**InP (zinc blende): determination of the biaxial strain in the (001) plane required for a specified density**

At what biaxial strain in the (001) plane does InP (zinc blende) have a density of 4.704 g/cm³, within 0.008 g/cm³? This is determined by calculation, using PBEsol in VASP 6.6.1. For this study, calculations are possible at -1, 0, +1 and +2 % and at no other setting.

We began at 0 %, which gives 4.766 g/cm³.

The result stands too high, and stretching a crystal usually lowers its density. On that basis +1 % is chosen next and gives 4.725 g/cm³.

Still short of the target, though moving towards it. At +2 %, further on, the result is 4.687 g/cm³.

The target of 4.704 g/cm³ falls between the results for the neighbouring settings +1 % and +2 %. Neither is within tolerance, so the search closes with no setting found. The best available is +2 % at 4.687 g/cm³, and a straight-line estimate puts the target near +1.6 %.